At which biaxial strain in the (001) plane does the density of InCuSe2 (I-42d) reach 5.435 g/cm³, within 0.006 g/cm³? Calculations with PET-OMat-S in UPET answer this. The available settings are limited to -1, 0, +1 and +2 %.

Starting at 0 % gives a value of 5.505 g/cm³. It is known that stretching a crystal usually lowers its density. The value so far being too high, +2 % was chosen next and gave 5.436 g/cm³. This lies within the tolerance of the target, so the search ends.